We looked for the strain along [0001] under uniaxial stress at which the transverse strain of ZnHg4Se5 (R3m) comes to -0.6 %, give or take 0.1 %. All runs were done with Stillinger-Weber in LAMMPS 22 Jul 2025. We only have calculations at -2, -1, +1 and +2 %, so those are the settings to choose from.

At -2 %, the first result is 0.6 %.

So far the result is too high. We know that a crystal that is stretched in one direction usually shrinks across it, so the search moves to -1 %. That run gives 0.3 %.

A straight line through the last two runs reaches the target at about +2.0 %. The nearest available setting is +2 %, which gives -0.6 %.

This lands within the tolerance around the target of -0.6 %, so no further runs are needed.